The target is a volume per atom of 12.853 Å³ with a tolerance of 0.300 Å³, among 13 crystals that contain silicon. Calculations use MACE-MPA-0 in MACE, one candidate at a time.

Known values of mean atomic mass for all candidates:

<table>
<tr><th>candidate</th><th>structure</th><th>mean atomic mass (u)</th></tr>
<tr><td>MgCdSi4Sn2O12</td><td>C2</td><td>33.92</td></tr>
<tr><td>HfNbSi</td><td>Pnma</td><td>99.83</td></tr>
<tr><td>PdPt2IrSi4</td><td>Pm</td><td>100.14</td></tr>
<tr><td>TaSiGe</td><td>P4mm</td><td>93.89</td></tr>
<tr><td>SiGe2SnO8</td><td>Cmmm</td><td>35.00</td></tr>
<tr><td>YScSi2O7</td><td>C2/m</td><td>27.46</td></tr>
<tr><td>MnNiSi</td><td>Pnma</td><td>47.24</td></tr>
<tr><td>Hf2CoNi3Si4</td><td>C222</td><td>70.43</td></tr>
<tr><td>CoNi2SiGe5</td><td>Imm2</td><td>63.06</td></tr>
<tr><td>HfTa3Si4</td><td>Pm</td><td>104.21</td></tr>
<tr><td>Nb3PtSi4</td><td>Pm</td><td>73.27</td></tr>
<tr><td>Mn2CoSi</td><td>F-43m</td><td>49.22</td></tr>
<tr><td>CoAgSi2As2</td><td>R3m</td><td>62.14</td></tr>
</table>

Earlier results for crystals that contain silicon show that those with a higher mean atomic mass mostly have a larger volume per atom. This guides the choice.

1. We begin with CoAgSi2As2. Its volume per atom comes out as 17.120 Å³.
2. This is too high, so the next candidate has a lower mean atomic mass: YScSi2O7, at 27.46 u. It gives 12.563 Å³.

This crystal is the match, and the search concludes.